We searched 11 crystals of space group P1 for one with a formation energy of -2.77 eV/atom (within 0.07 eV/atom). Candidates were calculated one after another with PBE in VASP. The mean nearest-neighbour distance of each candidate was already known from earlier calculations and is listed below.

```
candidate    mean nearest-neighbour distance (Å)
ZrNbSi2O8                                   1.70
In4Sb2AsP                                   2.68
Ca4Zr4S11O                                  2.52
TeSe8                                       2.43
MgZnGeSnN4                                  1.98
GaInAs2                                     2.54
TiSi2GeN4O2                                 1.71
Al5GaSb2As4                                 2.52
SiGeSn2O8                                   1.78
Sc5Ga2InN8                                  2.05
Ga7Sb3As3P                                  2.50
```

Earlier results had shown that, for crystals of space group P1, the mean nearest-neighbour distance and formation energy mostly rise together, a larger mean nearest-neighbour distance going with a higher formation energy. This informed the choice.

The first candidate was Sc5Ga2InN8, and its formation energy came out as -1.11 eV/atom. Since the result was too high, we chose TiSi2GeN4O2, with a smaller mean nearest-neighbour distance (1.71 Å). Its result was -1.38 eV/atom. This was too high, so a crystal with a smaller mean nearest-neighbour distance came next: ZrNbSi2O8, whose mean nearest-neighbour distance is 1.70 Å. It gave -2.74 eV/atom. The result was within the tolerance, and the search ended with this crystal.